Among 16 silicon-doped crystals, one with a substitution energy within 0.1 eV of 1.0 eV is sought. Calculations with PET-OMat-S in UPET are run for one candidate at a time.

From earlier calculations, the candidates have the following values of the change in volume per atom.

```
candidate  crystal structure                                                                defect  change in volume (%)
Sc2C               CdI2 type                                            Si-doped, cell of 27 atoms                   4.1
In4PN3                 P-43m                                            Si-doped, cell of 32 atoms                   0.8
Ga2InAs3              Cmc2_1                                            Si-doped, cell of 24 atoms                  −0.1
AlBN2                   P3m1                                            Si-doped, cell of 36 atoms                  −1.4
Al4CuPt                 I422                                            Si-doped, cell of 24 atoms                  −0.5
AlFe               CsCl type                                            Si-doped, cell of 32 atoms                  −0.7
Ga2In3N5                 R3m                                            Si-doped, cell of 30 atoms                   4.3
AlGa5Sb6                P3m1                                            Si-doped, cell of 36 atoms                   0.1
In2CS                    R3m                                            Si-doped, cell of 52 atoms                  −0.8
HfMoC                   P31m                                            Si-doped, cell of 27 atoms                   3.2
AlGa2PN2                  Cm                                            Si-doped, cell of 24 atoms                  −0.4
GaInSb2                  R3m                                            Si-doped, cell of 28 atoms                  −1.6
GaAlN2                  P3m1                                            Si-doped, cell of 48 atoms                   3.3
Al4CoNi3               Im-3m                                            Si-doped, cell of 32 atoms                  −0.6
GaIn2As2P               P3m1                                            Si-doped, cell of 24 atoms                  −2.2
Ge3Sn                    R3m  Si-doped, +0.5% biaxial strain in the (0001) plane, cell of 28 atoms                  −0.3
```

Among silicon-doped crystals, a larger change in volume per atom has mostly gone with a higher substitution energy in earlier results, and the search uses this as a guide. The first candidate is Si-doped HfMoC, and its substitution energy comes out as 1.6 eV. With the result too high, Si-doped In4PN3 follows, having a smaller change in volume per atom of 0.8 %. It gives 2.2 eV. This does not fit the rule of thumb: the result for Si-doped In4PN3 is further from the target, showing that change in volume per atom alone does not settle it. The search continues. Since the value is above the target, a candidate with a smaller change in volume per atom is chosen: Si-doped AlFe, at −0.7 %. Its result is −0.6 eV. By a linear estimate from the last two results, the target corresponds to a change in volume per atom of about 0.2 %. Among those left, Si-doped AlGa5Sb6 is nearest with 0.1 %. It gives 1.0 eV. This is the crystal that was looked for, so the search ends here.